Which biaxial strain in the (001) plane brings the volume per atom of Al3GaO6 (Cm) to a set value

We look for the biaxial strain in the (001) plane that brings the volume per atom of Al3GaO6 (Cm) to 9.489 Å³, allowing a deviation of 0.020 Å³. The runs are PET-MAD-S 1.6 calculations carried out in UPET. Here the available settings are -1.5, -0.75, 0, +0.75 and +1.5 %, and results exist for no others.

The search opens with a run at −0.75 %, which gives 9.583 Å³. We know that stretching a crystal usually gives it more volume. With the value so far too high, this tells us to continue with −1.5 %, and that run yields 9.477 Å³. With this result inside the tolerance, the search is finished. Interpolating between the runs, we estimate that a value of exactly 9.489 Å³ would lie at about −1.415 %.